At which pressure the mean nearest-neighbour distance of ZrNb5N6 (Cmmm) reaches 2.166 Å, within 0.001 Å, is determined below by a series of r2SCAN calculations in VASP. The available runs are restricted to the settings 0, 3, 6, 9 and 12 GPa.

Starting at 0 GPa, the calculation returns 2.188 Å. As the current value is too high and pressure usually brings the atoms closer together, the search moves to 3 GPa. The result there is 2.182 Å. Drawing a straight line through the two most recent results gives about 11.0 GPa for the target. The run at 12 GPa, the nearest available setting, gives 2.166 Å. This meets the target within the tolerance, and the search is concluded.